Our question is simple to state: what number of layers brings the minimum direct gap of MoS2 (R3m) to 1.82 eV, to within 0.01 eV? Calculations with LDA in PySCF will tell us. Before these calculations, the crystal structures had been relaxed with a different method, PBE+D3(BJ). Runs are available at 1, 2, 3 and 4 layers and at no other settings.

A first calculation at 3 layers yields 1.67 eV.

This falls short of the target. To find out which way to move, we make a second run at 1 layer, which gives 1.82 eV.

That is within the tolerance, and no further runs are needed.